## Finding the biaxial strain in the (001) plane at which V3Mn3Sn2 (Amm2) reached a chosen maximum atomic spin moment

The task was to find the biaxial strain in the (001) plane that brought the maximum atomic spin moment of V3Mn3Sn2 (Amm2) to 1.441 μB, within 0.004 μB. Each run was a PBEsol calculation done in GPAW. We restricted ourselves to -1.6, -0.8, 0, +0.8 and +1.6 %, because no calculations could be carried out at any other setting.

We began with a run at +0.8 %, which gave 1.413 μB. The result was too low. With only one point we could not know which way to go, so a second run at 0 % followed. It gave 1.380 μB.

A linear estimate from the last two runs put the target near +1.48 %. We used +1.6 %, the closest setting we could take, and obtained 1.442 μB. This was within the tolerance, so the search stopped here.

Here are all of the runs from this walkthrough, listed in the order they were made.

```
strain (%)  max. spin moment of an atom (μB)
0.8                                    1.413
0                                      1.380
1.6                                    1.442
```